For InCuF4 (C2/m), the biaxial strain in the (001) plane giving a mean nearest-neighbour distance of 2.1115 Å (within 0.0020 Å) is determined by a series of PBE+D3(BJ) runs in CP2K 2026.2. No settings other than -2.4, -1.6, -0.8 and 0 % were considered in the runs.

At 0 %, the first run yields 2.0919 Å. The first run was made at the extreme setting and gave a value that is too low, so only settings on one side remain. The next run, at -0.8 %, gives 2.0996 Å.

The target is estimated at about -2.04 % by a straight line through the last two points. A run at -2.4 %, the nearest available setting, gives 2.1246 Å. A straight line through the last two runs reaches the target at about -1.56 %. The nearest available setting, -1.6 %, gives 2.1102 Å. The target of 2.1115 Å is met within the tolerance, and the search is stopped.